For HfN (NiAs type), we search for the thickness of a film with (10-10) faces that brings the mean nearest-neighbour distance to 2.222 Å, accepting any result within 0.003 Å. All runs use r2SCAN in the unnamed plane-wave code. Runs are available at 5.4, 8.1, 10.8 and 13.5 Å and at no other settings.

The search opens with a run at 13.5 Å, which gives 2.232 Å.

With the first run at a limit of the range and its value too high, the remaining choices all lie on one side. The run at 10.8 Å yields 2.223 Å.

With this result inside the tolerance, we stop after two runs.